## Finding a crystal with a wanted effective electron mass among crystals of four elements

Among 12 crystals of four elements, which has an effective electron mass of 0.416 mₑ? We accept a deviation of 0.010 mₑ. The effective electron mass comes from PBEsol calculations in Quantum ESPRESSO 7.5, one candidate at a time.

From earlier calculations, the candidates have these minimum direct gaps:

```
candidate    structure  minimum direct gap (eV)
HfSiGeO6            P2                      4.6
HfSiGe4N8          R3m                      1.9
BaAuTeF         P4/nmm                      0.6
BaLi2Ta2O7      I4/mmm                      2.5
Zn2Cd2TeSe3       P3m1                      0.4
Ca2ZrSnO6         Pmm2                      3.0
ZrSi2GeO8        I-42m                      3.5
LaYMgO4           I4mm                      2.8
Mg6TeSe2S3          Cm                      2.0
Ba2CaTi3O9        Cmmm                      1.9
CsLiTa2O6        Fm-3m                      2.1
SiGeSn2O8         Imm2                      1.7
```

For crystals of four elements, earlier results show that a larger minimum direct gap mostly goes with a larger effective electron mass. This guides the choice.

We start with HfSiGeO6, which gives 0.637 mₑ.

The result exceeds the target, so a smaller minimum direct gap is needed. LaYMgO4 has 2.8 eV and gives 0.528 mₑ.

Assuming a straight line through the last two results, the target lies at a minimum direct gap of about 1.0 eV. We pick BaAuTeF, whose minimum direct gap of 0.6 eV is closest, and get 0.347 mₑ.

A straight line through the last two results puts the target at a minimum direct gap of about 1.4 eV. The closest remaining candidate is SiGeSn2O8, at 1.7 eV. It gives 0.238 mₑ.

The rule of thumb failed for SiGeSn2O8. Its result is further from the target, so minimum direct gap is not the whole story. The search continues. Since the value is too low, the next candidate has a larger minimum direct gap. That is BaLi2Ta2O7, with 2.5 eV. Its result is 0.421 mₑ.

The target was 0.416 mₑ, and this crystal meets it. We stop after five runs.